### Adjusting the biaxial strain in the (001) plane to set the mean nearest-neighbour distance of Na2Mg5Sn3 (I4/mmm)

The task here is to find the biaxial strain in the (001) plane at which the mean nearest-neighbour distance of Na2Mg5Sn3 (I4/mmm) comes to 3.0052 Å, within 0.0005 Å. We answer it by calculation with PBEsol in SIESTA 5.4.2. Calculations are available only at the following settings: 0, +0.75, +1.5 and +2.25 %.

The search starts at +2.25 %, where the calculation gives 2.9981 Å. The first run used a setting at one end of the available range, and its value came out too low. Only the settings on one side of it therefore remain, and the next is +0.75 %, which gives 3.0053 Å. That is within the tolerance, and the search stops here.